The question here: at what biaxial strain in the (010) plane does the density of BeCd2HgTe4 (Pm) reach 6.09 g/cm³, within 0.01 g/cm³? We answer it with PET-MAD-S 1.6 calculations in UPET. Calculations can be done at -1.5, -0.75, 0, +0.75 and +1.5 % and at no other settings.

We start at 0 % and get 6.20 g/cm³. We are too high at the moment. Recall that stretching a crystal usually lowers its density. Following that, we try +0.75 % next, which gives 6.15 g/cm³. A linear estimate from the last two points puts the target near +1.65 %, so we run at +1.5 %, the closest setting, and get 6.09 g/cm³. That meets the target, so we stop after three runs.